# Screening crystals of two elements for a given minimum direct gap

Aim: among 9 crystals of two elements, find one with a minimum direct gap of 0.70 eV (tolerance 0.10 eV). Each candidate is calculated in turn with N12, using VASP. Earlier calculations already give the mean nearest-neighbour distance of every candidate. Listed below.

| candidate | mean nearest-neighbour distance (Å) |
|---|---|
| SrS2 (Immm) | 2.40 |
| AlN (R3m) | 1.87 |
| K2O (rutile) | 2.63 |
| BaS2 (Immm) | 2.44 |
| ZrO2 (fluorite) | 2.19 |
| Ga3Ru (P4_2/mnm) | 2.44 |
| GaAs (wurtzite) | 2.44 |
| AlN (NiAs type) | 2.02 |
| ZrO2 (rutile) | 2.09 |

Within crystals of two elements, earlier results suggest that a larger mean nearest-neighbour distance mostly means a smaller minimum direct gap. Candidates picked with that in mind.

1. Began with AlN (R3m) and got 4.42 eV.
2. Going to a larger mean nearest-neighbour distance because the value is too high: SrS2, mean nearest-neighbour distance 2.40 Å, result 1.70 eV.
3. A straight line through the last two results puts the target at a mean nearest-neighbour distance of about 2.59 Å. Nearest of those left is K2O, at 2.63 Å, and it gives 0.74 eV.

This crystal meets the target of 0.70 eV. Search ended after three runs.